For CaSO4 (F-43m), the pressure is varied until the band gap is 5.775 eV within 0.005 eV. All runs use SCAN in VASP. Runs are possible only at the following settings: 0, 1, 2 and 3 GPa.

At 0 GPa the result is 5.663 eV. Run one, at the limit of the range, gave too low a value, which leaves the settings on one side. Of these, 1 GPa is next and yields 5.705 eV.

By a straight line through the last two runs, the target lies near 2.7 GPa. At 3 GPa, the nearest available setting, the result is 5.773 eV. That is close enough to the target, so the search stops here.